**Search over biaxial strain in the (100) plane for a target band gap of HfGeSn2O8 (Pmmm)**

Using PBEsol in ABINIT, I searched for the biaxial strain in the (100) plane at which HfGeSn2O8 (Pmmm) has a band gap of 1.070 eV, within 0.010 eV. The answer has to come from runs at -1.6, -0.8, 0, +0.8 and +1.6 %, as I cannot run at any other setting.

At 0 %, the first run gives 1.207 eV.

That is too high, and one run does not show which way to go, so I made a second run at -0.8 %. It gives 1.281 eV.

A straight line through the two latest runs points to about +1.48 %. The nearest available setting is +1.6 %, where I obtained 1.067 eV.

With this result the search is finished, after three runs in total.